Using UPET with PET-OMAD-S, runs for GaInSbP (P3m1) at different values of biaxial strain in the (0001) plane are made until the density comes within 0.010 g/cm³ of 5.271 g/cm³. Runs can be done at -1.6, -0.8, 0, +0.8 and +1.6 % only.

Run 1, at 0 %, comes out at 5.215 g/cm³.
Current result is too low, and stretching a crystal usually lowers its density. That points to -1.6 %, which comes out at 5.330 g/cm³.
Fitting a straight line to the last pair of runs points to about -0.78 %. At -0.8 %, the nearest setting on offer, the result is 5.272 g/cm³.
That is within tolerance, so the search stops here.